Finding a chosen bulk modulus among crystals of space group R3m

Here the question is which of 14 crystals of space group R3m gives a bulk modulus of 137.6 GPa. A deviation of 6.0 GPa is allowed. The bulk modulus is calculated candidate by candidate, using PBEsol in VASP 6.6.1. The mean nearest-neighbour distance of every candidate is known from earlier calculations. Here they are.

| candidate | mean nearest-neighbour distance (Å) |
|---|---|
| AlInB2N4 | 1.6818 |
| Cd5TeSeS3 | 2.5713 |
| Ti2Si3C5 | 1.9238 |
| AlInBiAs | 2.5769 |
| MgZnSe2 | 2.4735 |
| In5As4P | 2.6085 |
| HfSnO3 | 2.0596 |
| Zn2Cd2TeS3 | 2.4268 |
| Y2CoAgBi2 | 2.7394 |
| In4SbAs2P | 2.6253 |
| Rb2K2ZnP2 | 2.8563 |
| MgZn2CdS4 | 2.3625 |
| LuAlO3 | 1.9247 |
| LuScNi2Sb2 | 2.6124 |

Earlier results cover crystals of space group R3m. In them, the bulk modulus is mostly lower where the mean nearest-neighbour distance is larger. This helps decide which candidate to try.

1. The first calculation is for MgZnSe2. It gives a bulk modulus of 55.4 GPa.
2. The value falls short. So the search moves to a smaller mean nearest-neighbour distance. Next is HfSnO3, with 2.0596 Å. It yields 134.0 GPa.

This crystal meets the target of 137.6 GPa. The search is complete.